I want the pressure at which CdSnO2 (P4mm) has a mean nearest-neighbour distance of 2.160 Å, to within 0.001 Å. To find it, I run r2SCAN+D3(BJ) calculations in GPAW 26.7.0. Only the following settings can be computed: 0, 1, 2 and 3 GPa.

At 0 GPa I obtain 2.175 Å.

2 GPa is the next setting I try, because the value is too high and pressure usually brings the atoms closer together. It yields 2.164 Å.

A linear estimate from the last two runs puts the target at about 2.7 GPa. I use the nearest setting, 3 GPa, and obtain 2.160 Å.

With this I have met the target of 2.160 Å after three runs.